The aim is to find, among 11 crystals of 5 elements, one with a band gap of 0.61 eV, give or take 0.09 eV. Candidates are calculated one by one with LDA in CP2K. From previous calculations, the volume per atom of every candidate is known. The table lists them.

```
candidate,volume per atom (Å³)
Mg2Cd2Te2SeS (Pmm2),28.912
Co3Ni3Sn4Te2S2 (Cm),16.460
Y2Sc2AlInN6 (P2/m),11.839
AlGaIn2As2P2 (Fmm2),23.485
MgAlGa3CdS8 (R3m),19.142
ScAlSnPbO6 (R3),11.563
AlGa2InSb2As2 (Pm),26.338
ZrSi2GeN4O2 (P1),13.213
Y3AlGa3InN8 (Pm),13.781
GeSnSb4Te2S6 (Cm),24.534
TiSn3Te2Se2S4 (Cm),25.012
```

The choice is guided by a trend seen earlier for crystals of 5 elements: those with a larger volume per atom tend to have a smaller band gap.

1. First up is AlGa2InSb2As2, which gives 0.00 eV.
2. Since the value falls short, we turn to GeSnSb4Te2S6, with a smaller volume per atom of 24.534 Å³. The result is 0.00 eV.
3. Too low, so the next pick has a smaller volume per atom. That is MgAlGa3CdS8, at 19.142 Å³, and it comes out at 1.39 eV.
4. Joining the last two results with a straight line suggests a volume per atom near 22.168 Å³. Among those left, AlGaIn2As2P2 is nearest with 23.485 Å³. It comes out at 0.67 eV.

That matches 0.61 eV closely enough, so this crystal is the one.